Exercise: matching a volume per atom within a set of crystals of space group P4_2/mmc

Suppose a volume per atom of 10.28 Å³ is required, within 0.70 Å³. Which of 10 crystals of space group P4_2/mmc provides it? We calculate candidates one at a time, using UPET 0.3.1 with PET-MAD-S 1.6. For every candidate, the mean atomic mass is known in advance:

<table>
<tr><th>candidate</th><th>mean atomic mass (u)</th></tr>
<tr><td>LiPbP</td><td>81.70</td></tr>
<tr><td>SnS</td><td>75.38</td></tr>
<tr><td>LiPbAs</td><td>96.35</td></tr>
<tr><td>CsKInAgCl6</td><td>60.74</td></tr>
<tr><td>PbS</td><td>119.63</td></tr>
<tr><td>LaTiAlPbO6</td><td>51.70</td></tr>
<tr><td>LiPbN</td><td>76.05</td></tr>
<tr><td>TiH</td><td>24.44</td></tr>
<tr><td>CsRbSCl6</td><td>51.46</td></tr>
<tr><td>KSrN</td><td>46.91</td></tr>
</table>

Here we rely on earlier results for crystals of space group P4_2/mmc, in which a higher mean atomic mass mostly goes together with a larger volume per atom. The first candidate is KSrN, whose volume per atom comes out as 26.07 Å³. Too high, then. Next is TiH, whose mean atomic mass of 24.44 u is lower, and it yields 9.89 Å³. This is the crystal we were looking for, so the search ends.